Task: find the biaxial strain in the (0001) plane at which the band gap of GaAlN2 (P3m1) reached 2.677 eV, within 0.009 eV. Calculations were run with TPSS in VASP 6.6.1. The crystal structures had been relaxed with PBE before these calculations. Settings available for the runs: -1.5, -0.75, 0, +0.75 and +1.5 %. Nothing in between could be run.

The first run, at +0.75 %, gave 2.598 eV. Since the value was too low and one run gave no direction, the next run was placed at +1.5 %. Result: 2.522 eV. A straight line through the last two runs reached the target at about −0.03 %. The nearest available setting was 0 %, which gave 2.639 eV. The last two results, joined by a straight line, put the target near −0.49 %. The next run was at −0.75 %, the closest available, and gave 2.674 eV. This result was close enough to the target of 2.677 eV, within the tolerance, and the search was finished.